# Selecting from crystals that contain selenium for a required density

This section describes a search over 10 crystals that contain selenium. The target is a density of 5.652 g/cm³, with a tolerance of 0.080 g/cm³, and each density is computed with PBEsol in CP2K 2026.2, one candidate at a time. Below are the candidates together with their known mean atomic mass.

| candidate | structure | mean atomic mass (u) |
|---|---|---|
| TaNbSe5 | Pm | 96 |
| GeSnTeSe | P4/mmm | 99 |
| SnPbTeSe | P2/m | 133 |
| SnPb2Te2Se | P-3m1 | 145 |
| Pb2SeS | P4/mmm | 131 |
| GaInTeSe | Fmmm | 98 |
| TeSeO6 | R-3 | 38 |
| ScGa2InSe6 | P-3m1 | 77 |
| IrSe2 | rutile | 117 |
| Hg4TeSe2S | P3m1 | 140 |

To choose among the candidates, we relied on a trend seen in earlier results for crystals that contain selenium: a higher mean atomic mass mostly comes with a higher density.

First we calculate SnPb2Te2Se and obtain 7.453 g/cm³. The result is above the target. We therefore pick GeSnTeSe, whose mean atomic mass is lower at 99 u, and obtain 5.973 g/cm³. The next candidate is chosen with a straight line through the last two results, which meets the target at a mean atomic mass of about 89 u. This is closest to TaNbSe5 (96 u), which gives 5.691 g/cm³. That matches the target of 5.652 g/cm³, and the search stops after three runs.